Matching a wanted mean nearest-neighbour distance among crystals of space group P-6m2

The task is to find, among 11 crystals of space group P-6m2, one with a mean nearest-neighbour distance of 2.4316 Å within 0.0300 Å. The mean nearest-neighbour distance is calculated with LDA in CP2K, candidate by candidate.

The mean atomic mass is available for all candidates:

| candidate | mean atomic mass (u) |
|---|---|
| Ga2TeSe | 86.5 |
| InAgSn2 | 115.0 |
| Al5CuAg4 | 63.0 |
| Na6SeC | 28.6 |
| In2TeSe | 109.1 |
| Sc3AlN4 | 27.2 |
| V2SiS2N2 | 31.7 |
| GaInS2 | 62.2 |
| Ti4AlSiC2 | 33.8 |
| VAsSe4 | 73.6 |
| Al2TeSe | 65.1 |

In earlier results for crystals of space group P-6m2, the mean nearest-neighbour distance is mostly larger where the mean atomic mass is higher. This is used to pick candidates. Run 1, Ga2TeSe: 2.4800 Å. Since the value is too high, we pick Al2TeSe, whose mean atomic mass is lower at 65.1 u. The result is 2.5308 Å. The result for Al2TeSe runs against the rule of thumb, showing that mean atomic mass is not the only factor. We continue. Since the value is too high, we pick Al5CuAg4, whose mean atomic mass is lower at 63.0 u. The result is 2.6760 Å. Contrary to the rule of thumb, Al5CuAg4 moved the result away from the target. Mean atomic mass alone does not decide it, and we go on. Since the value is too high, we pick Ti4AlSiC2, whose mean atomic mass is lower at 33.8 u. The result is 2.2414 Å. The result is below the target, so the next candidate has a higher mean atomic mass. GaInS2, at 62.2 u, gives 2.4131 Å. With the target, 2.4316 Å, met, this is the crystal sought. The search ends after five runs.